At what biaxial strain in the (001) plane does the volume per atom of NiPdGe2 (P2_1/m) come to 14.687 Å³, within 0.020 Å³? Calculations with PBEsol in VASP provide the answer. Only a fixed set of settings could be run, namely 0, +1, +2 and +3 %.

My first calculation was made at 0 % and gave 14.510 Å³.

It is known that stretching a crystal usually gives it more volume. Because the current value was too low, this pointed to +2 % as the next setting, and the run there gave 14.729 Å³.

Since the target falls between the values at 0 % and +2 %, the next run was at +1 %, between the two. The result was 14.622 Å³.

This search found no suitable setting. For the neighbouring settings +1 % and +2 %, the results lie on either side of 14.687 Å³, each outside the tolerance. I take +2 %, at 14.729 Å³, as the closest, and linear interpolation suggests about +1.6 %.